Calculations with SevenNet-0 in SevenNet 0.13.0 serve to locate the strain along [100] under uniaxial stress at which CuAg5Sn2 (Pm) reaches a uniaxial stress of −1.11 GPa, within 0.09 GPa. Runs are possible at -3, -1.5, +1.5 and +3 % only, so the answer has to be one of these settings.

The search begins at +1.5 %, with a result of 0.44 GPa.

The value so far is too high. Since more stretching needs more tensile stress, the next setting is −1.5 %, which gives −0.50 GPa.

Linear estimation from the last two runs gives about −3.4 %. At −3 %, the closest setting available, the result is −1.08 GPa.

This is within the tolerance, and the search ends after three runs.